## Which of the crystals that contain chlorine has the wanted Fermi velocity

We want to find, among 12 crystals that contain chlorine, a crystal whose Fermi velocity is 7.326 ×10⁵ m/s, allowing 0.200 ×10⁵ m/s. The Fermi velocity is calculated for one candidate after another with PBEsol in GPAW.

Before choosing, we list the volume per atom of each candidate, which earlier calculations have already provided.

| candidate | structure | volume per atom (Å³) |
|---|---|---|
| GeSnSbCl | Amm2 | 24.37 |
| Au2AsCl | R3m | 23.04 |
| Fe2AsCl | P-6m2 | 15.48 |
| Ga2SbCl | R-3m | 23.84 |
| Mn2AsCl | P3m1 | 23.25 |
| SnPbSbCl | Amm2 | 29.02 |
| Co2NCl | P3m1 | 12.36 |
| TiHClO | Pmm2 | 12.05 |
| Au2BrCl | Amm2 | 21.04 |
| CdSnSbCl | Amm2 | 25.07 |
| In2SbCl | R-3m | 28.14 |
| Au2PCl | R3m | 21.82 |

Earlier results for crystals that contain chlorine show that those with a larger volume per atom mostly have a higher Fermi velocity, and this guides the choice.

1. We start with Au2PCl, which gives 5.591 ×10⁵ m/s.
2. We are below the target, so we move to a larger volume per atom and take CdSnSbCl (25.07 Å³). The result is 7.452 ×10⁵ m/s.

This is the crystal we were looking for, and the search ends here.